Picking one of the films that contain phosphorus by its surface energy

Here we search 9 films that contain phosphorus for a surface energy of 0.73 J/m². The tolerance is 0.04 J/m². We calculate one candidate after the other with LDA in CP2K.

From earlier calculations, each candidate has a known mean nearest-neighbour distance. The table collects them.

\begin{tabular}{lrrr}
\hline
candidate & crystal structure & film & mean nearest-neighbour distance (Å) \\
\hline
BP(110) & zinc blende & 16.0 Å & 1.924 \\
GaInSbP(11-20) & P3m1 & 4.2 Å & 2.413 \\
GaIn2P3(010) & Imm2 & 18.2 Å & 2.407 \\
AlGaSbP(11-20) & R3m & 4.1 Å & 2.361 \\
CaCo2P2(100) & I4/mmm & 7.6 Å & 2.248 \\
Al3AsP2(100) & Pmn2\_1 & 9.9 Å & 2.342 \\
CaGeBP(100) & P4/nmm & 4.0 Å & 2.123 \\
Ni2AsP(11-20) & P-6m2 & 5.2 Å & 2.223 \\
Ga3As2P(010) & Imm2 & 11.8 Å & 2.365 \\
\hline
\end{tabular}

We can lean on earlier results for films that contain phosphorus. In those, crystals with a larger mean nearest-neighbour distance mostly had a lower surface energy. The choice follows this trend.

We begin with BP(110) and get 2.41 J/m².

This is too high, so we go to a crystal with a larger mean nearest-neighbour distance. That is GaIn2P3(010), with 2.407 Å. Its result is 0.84 J/m².

A straight line through the last two results puts the target at a mean nearest-neighbour distance of about 2.441 Å. Of the crystals left, GaInSbP(11-20) comes nearest, at 2.413 Å. It gives 0.37 J/m².

So far the results point to a window. The wanted crystal should have its mean nearest-neighbour distance between 2.407 Å and 2.413 Å. That follows from the data and from the rule we searched by. But no untried candidate sits in that window, so the search closes empty. Closest so far: GaIn2P3(010), with 0.84 J/m².